Selecting from crystals of space group P4/mmm by volume per atom

The task: find, among 15 crystals of space group P4/mmm, a crystal whose volume per atom equals 26.499 Å³ to within 0.800 Å³. rev-vdW-DF2 calculations in CP2K handle one candidate at a time.

Each candidate comes with a known mean atomic mass, listed below.

```
candidate     mean atomic mass (u)
Ge2TeSe                         88
Hf2H4SeS                        59
Sn2Pb2TeSe2S                   121
ZrHfN2                          74
Na2HF                           16
Sn2TeSe                        111
BaPd2Sb2                       119
ZrSiN2                          37
PbSnS2                          98
Pb2TeSe                        155
RbZn4As3                        71
AgPt                           151
Sr2TiNbO6                       41
CaYAsS                          59
SeS                             56
```

Among crystals of space group P4/mmm, a higher mean atomic mass mostly goes with a larger volume per atom, according to earlier results. This guides our choice of candidates.

The first candidate is ZrSiN2, and its volume per atom comes out as 11.437 Å³. Too low, so we turn to a higher mean atomic mass and pick Sn2Pb2TeSe2S (121 u). The result is 30.199 Å³. A linear estimate from the last two results suggests a mean atomic mass of roughly 104 u. The closest remaining candidate is PbSnS2 (98 u), which yields 26.703 Å³. That matches the target 26.499 Å³ within the tolerance, and the search stops at this crystal after three runs.